Among 13 crystals of space group P4/mmm, which one has a mean nearest-neighbour distance of 2.5073 Å, within 0.0200 Å? We calculate the mean nearest-neighbour distance one candidate at a time with BEEF-vdW in VASP.

We already know the mean atomic mass of all the candidates:

| candidate | mean atomic mass (u) |
|---|---|
| Nb3Co2Cu | 76.69 |
| Ni5SiAs | 56.64 |
| YAl2Ni | 50.39 |
| Hf3Pd5 | 133.45 |
| GaInP2 | 61.62 |
| Ta3Co2Cu | 120.71 |
| BaAl2SnO6 | 40.60 |
| NbAl5Ni4 | 46.26 |
| TaRh | 141.93 |
| NbAl5Co4 | 46.35 |
| TaPd | 143.69 |
| TaCo2Ru | 99.97 |
| NbAl5Rh4 | 63.95 |

So, going by earlier results for crystals of space group P4/mmm, a higher mean atomic mass mostly means a larger mean nearest-neighbour distance, and that is how the candidate is chosen.

The first calculation is for TaRh, and the result is 2.8089 Å. The result is too high, so a crystal with a lower mean atomic mass comes next: Nb3Co2Cu, with a mean atomic mass of 76.69 u. It gives 2.6837 Å. We're above the target, so we pick NbAl5Co4, whose mean atomic mass of 46.35 u is lower. That gives 2.5114 Å. This is the one we wanted, and the search ends after three runs.